Using MACE at the MACE-MPA-0 level, we calculate the transverse speed of sound of 11 crystals that contain tin one at a time until a value of 3.61 km/s, within 0.10 km/s, is found.

Known values of the mean atomic mass for all candidates are summarised as follows.

```
candidate,mean atomic mass (u)
Mg2SiSnO6 (Cc),29.14
InAg6Sn (P-6m2),110.09
Ge4SnSe5 (R-3m),80.41
HfSnSe2S2 (P1),86.54
Ge4SnC (P2_1),70.21
Sr2ZrSnO6 (Fm-3m),48.12
SnC3O8 (C2),23.56
Ni3Au3Sn2 (Pm),125.55
LaSn2Pb (P4/mmm),145.88
Sc2GeSnO7 (Cm),35.75
In3AuSn (Cm),132.03
```

Among crystals that contain tin, previous calculations show that a higher mean atomic mass generally accompanies a lower transverse speed of sound. The selection is informed by this correlation. We begin with HfSnSe2S2, for which the transverse speed of sound is 1.69 km/s. Since the result lies below the target, the next candidate should have a lower mean atomic mass. The choice is SnC3O8 (23.56 u), giving 3.67 km/s. As this matches the target within the tolerance, the crystal sought has been found and the search terminates.